Objective: find the biaxial strain in the (0001) plane at which the minimum direct gap of GaP (R-3m) reaches 0.795 eV within 0.020 eV. Each run is a PBE calculation in CP2K 2026.2. Runs are available only at the following settings: 0, +1.2, +2.4 and +3.6 %.

First run: setting 0 %, result 1.109 eV. Run 1 was made at an extreme setting, and its result was too high. The search therefore continues on one side only, with +1.2 %. Result: 0.955 eV. A straight line through the two most recent results crosses the target at approximately +2.4 %. Calculated at +2.4 %: 0.807 eV. This is within the tolerance, and the search ends.

Each run described above appears below, ordered by time of execution.

```
strain (%)  minimum direct gap (eV)
0                             1.109
1.2                           0.955
2.4                           0.807
```